I used AM05 in SIESTA 5.4.2 to find which of 11 crystals of space group I-4 reaches a band gap of 3.2 eV. The tolerance was 0.1 eV, and each run covered one candidate.

The mean nearest-neighbour distance of every candidate is already known from earlier calculations. I have listed them below.

| candidate | mean nearest-neighbour distance (Å) |
|---|---|
| LaLuNb2O8 | 1.9639 |
| AlGaAg2S4 | 2.3417 |
| NaAl2AgTe4 | 2.7053 |
| Al2CuAgTe4 | 2.6345 |
| ZrHfTiSiO8 | 1.8190 |
| ZrHfTiSiSe8 | 2.4569 |
| BAsO4 | 1.5210 |
| NaGa2AgTe4 | 2.7141 |
| ZrHfTiSiS8 | 2.3038 |
| AlGaIn2N4 | 1.9797 |
| LiAl2AgTe4 | 2.6725 |

Among crystals of space group I-4, a larger mean nearest-neighbour distance mostly goes with a smaller band gap. That is what earlier results show. It guided my choice here.

1. The search began with LiAl2AgTe4. That gives 1.9 eV.
2. That is too low. So the next candidate has a smaller mean nearest-neighbour distance: AlGaAg2S4, at 2.3417 Å. It gives 1.6 eV.
3. The rule of thumb doesn't hold for AlGaAg2S4. Its result moved away from the target, so mean nearest-neighbour distance is not the whole story. As the result falls short of the target, the next candidate should have a smaller mean nearest-neighbour distance. ZrHfTiSiO8, with 1.8190 Å, gives 3.2 eV.

That settles it, after three runs in total.